Our target is a band gap of 4.5 eV, with a tolerance of 0.1 eV, somewhere among 15 crystals that contain lithium. We calculate the candidates one by one with PBEsol in CP2K 2026.2. The geometries used here come from an earlier relaxation with PBE. The following table gives the known mean atomic mass of each candidate.

```
candidate            mean atomic mass (u)
LiNbO2 (P-6m2)                       33.0
LiCuHBr (R3m)                        37.8
Li8PbO6 (R-3)                        23.9
LiMgCo12P8 (P-6m2)                   44.8
LiAg3Ir2O6 (C2/m)                    67.6
SrCaLi8B4O12 (P2/m)                  16.1
LiTaNbAgO6 (R3)                      48.5
NaLiNbPS6 (R3)                       34.6
Li2VOsO6 (R3)                        35.1
Li2TiMoO6 (R3)                       25.4
Li2AgSn (Heusler)                    60.1
LiCo6P4 (P-6m2)                      44.0
LiNbO2 (P6_3/mmc)                    33.0
Li2TaSbO6 (P4/m)                     41.3
LiZrCuS3 (Cmcm)                      43.0
```

Among crystals that contain lithium, a higher mean atomic mass has mostly gone with a smaller band gap in earlier results, and the search uses this to choose the next candidate.

For the first candidate, LiCuHBr, the calculation gives 1.9 eV.

Too low, so we choose a lower mean atomic mass. The next candidate is SrCaLi8B4O12 (16.1 u), which gives 4.5 eV.

That settles it after two runs: this crystal is the one we were looking for.